# Minimum direct gap of MgCN2 (R-3m) as a function of strain along [0001] under uniaxial stress

At which strain along [0001] under uniaxial stress does the minimum direct gap of MgCN2 (R-3m) come to 5.06 eV, within 0.01 eV? Calculations with r2SCAN+rVV10, performed in VASP 6.6.1, are used to answer this. Calculations are available only at the following settings: -3, -2, -1 and 0 %.

The first run, at 0 %, gives 5.17 eV. With the first run at the limit of the range giving too high a value, the remaining settings all lie on one side of it. Of these, -1 % is taken next. The result is 5.12 eV. A straight line through the last two runs reaches the target at about -2.2 %. The nearest available setting is -2 %, which gives 5.06 eV. This meets the tolerance, and the search is complete after three runs.